Goal: find the pressure that gives NbAlO4 (P-4m2) a mean nearest-neighbour distance of 1.897 Å, to within 0.001 Å. Each run is a vdW-DF calculation in SIESTA 5.4.2. The available settings are 0, 5, 10 and 20 GPa. No other settings can be run.

The first run, at 0 GPa, gives 1.924 Å. So far the result is too high. We know that pressure usually brings the atoms closer together. This points to 10 GPa, which gives 1.910 Å. A straight line through the last two points gives about 19.3 GPa. The nearest available setting is 20 GPa. It yields 1.897 Å. This is within the tolerance, so the search ends.